# Which pressure brings CdF2 (fluorite) to the desired lattice parameter a

I looked for the pressure at which CdF2 (fluorite) has a lattice parameter a of 5.2969 Å, allowing 0.0060 Å either way, using LDA in ABINIT 10.8.3. Please keep in mind that the runs are restricted to 0, 2.5, 5 and 10 GPa.

At 5 GPa, the first calculation gave 5.2337 Å. It is known that pressure usually shortens the lattice parameters. As the value was too low, the next run used 0 GPa, and the result was 5.2970 Å.

As this is within the tolerance, no further runs were needed. The search took two runs in total. If one interpolates between the runs, a value of exactly 5.2969 Å corresponds to about 0.01 GPa.